# Search among films that contain magnesium for a set electron affinity

Question: which of 12 films that contain magnesium has an electron affinity of 2.876 eV, within 0.080 eV? The electron affinity is calculated for one candidate at a time, with PBEsol in VASP. Listed here: band gap for every candidate, taken from earlier calculations.

```
candidate	crystal structure	film	band gap (eV)
MgGeO3(100)	–	11 Å, O at the surface	2.0
MgGeAs2(010)	Pna2_1	8.4 Å	1.0
MgS2(11-20)	R-3m	9.8 Å	1.1
Mg4SiGe(11-20)	R-3m	4.5 Å	0.4
MgTiO3(0001)	R-3	9.2 Å	3.6
MgCd3Te2S2(11-20)	R3m	6.5 Å	1.7
La2MgHfSeO5(11-20)	–	11 Å, Se at the surface	2.7
MgCdSeS(11-20)	R3m	4.2 Å	2.6
MgZnHF3(110)	Cmcm	13.5 Å	5.1
La2MgTiO6(11-20)	R-3	11.1 Å	3.2
Mg2Cd3Te5(11-20)	R3m	6.9 Å	1.8
MgHgO2(11-20)	P3m1	10.1 Å	0.5
```

Among films that contain magnesium, a larger band gap mostly goes with a smaller electron affinity, according to earlier results. The choice follows this. The first calculation, for MgGeAs2(010), gives 4.189 eV. To bring the value down, La2MgHfSeO5(11-20) is chosen (band gap 2.7 eV, larger). Result: 4.136 eV. The result is above target. Next comes MgZnHF3(110), whose band gap is larger at 5.1 eV, and it gives 2.704 eV. The result lies below the target. The next candidate therefore has a smaller band gap: MgTiO3(0001), at 3.6 eV, which gives 2.345 eV. The result for MgTiO3(0001) moved away from the target, against the rule of thumb. So the band gap is not all that counts. To bring the value up, La2MgTiO6(11-20) is chosen (band gap 3.2 eV, smaller). Result: 2.896 eV. That matches. Search done after five runs.